We asked at which pressure the change in volume per atom of Ba2SrO3 (P-3m1) reaches -3.691 %, to within 0.200 %, and answered this with PBEsol calculations in SIESTA. Runs could be performed only at 1, 2, 3 and 4 GPa.

Starting at 4 GPa, we obtain -4.261 %. Because the first run was made at an extreme setting and its value came out too low, the search can move in one direction only. With 3 GPa, the result is -3.293 %. No available setting meets the tolerance. The results for 3 GPa and 4 GPa, which are neighbours, bracket the target of -3.691 %, and of the two, 3 GPa comes closest with -3.293 %. Linear interpolation puts the target at about 3.4 GPa.